**Screening crystals that contain indium for a wanted minimum direct gap**

This search covers 10 crystals that contain indium and looks for a minimum direct gap of 0.4 eV within 0.1 eV, using r2SCAN+rVV10 as implemented in VASP for one candidate after another. Keep in mind that the geometries were taken from an r2SCAN+D3(BJ) relaxation done beforehand. The candidates and their known mean atomic mass are listed in the table below.

```
candidate    structure  mean atomic mass (u)
Ga5InS6             Cm                 54.65
In6Te2Se3S          Cm                101.09
Ga5InTe6            Cm                102.42
Ga5InSe6            Cm                 78.11
In4Bi2Te8Se         Cm                131.80
InSbTe2Se          R3m                114.15
Ga3InSe4            Cm                 79.98
GaInS3          Cmc2_1                 56.14
InTe             P-6m2                121.21
Ga2In4TeSe5         Cm                 93.43
```

Earlier results for crystals that contain indium show that those with a higher mean atomic mass mostly have a smaller minimum direct gap. We use this to guide the choice among the candidates.

1. The first candidate is Ga3InSe4. Its minimum direct gap comes out as 1.1 eV.
2. The result is above the target. We move to a higher mean atomic mass and pick Ga5InTe6 (102.42 u), which gives 0.9 eV.
3. Too high. The next candidate is InSbTe2Se, with a higher mean atomic mass of 114.15 u, and it gives 0.4 eV.

This is within the tolerance, so the search ends with this crystal after three runs.